To find the biaxial strain in the (0001) plane at which MoTeSe (P-6m2) attains a band gap of 0.530 eV, within 0.010 eV, we performed a series of LDA calculations with SIESTA. Prior to these calculations, the crystal structures were relaxed with PBE+D3(BJ). Since runs are possible only at -2.25, -1.5, -0.75 and 0 %, the answer is restricted to these values.

At -0.75 %, the initial run gives 0.494 eV. As this falls short of the target and the direction of the dependence was not yet known, we made a second run at -1.5 % and obtained 0.394 eV. The value moved away from the target with the last step, so a run on the opposite side, at 0 %, was carried out and gives 0.534 eV. This value lies within the tolerance, so the search was complete after three runs.

For completeness, every run discussed in this section is collected in the following table, arranged in the order in which it was carried out.

| strain (%) | band gap (eV) |
|---|---|
| -0.75 | 0.494 |
| -1.5 | 0.394 |
| 0 | 0.534 |